Using MACE-MPA-0 in MACE, we search for the biaxial strain in the (0001) plane that gives TaW2N3 (P-62c) a mean nearest-neighbour distance of 2.1821 Å, within a tolerance of 0.0010 Å. Calculations can be done at -1.2, 0, +1.2 and +2.4 % and at no other settings.

Our first calculation is at +1.2 %, and it gives 2.1902 Å.
We are too high at the moment. Recall that stretching a crystal usually moves its atoms apart. Following that, we try 0 % next, which gives 2.1827 Å.
This lands close enough to 2.1821 Å, and we stop.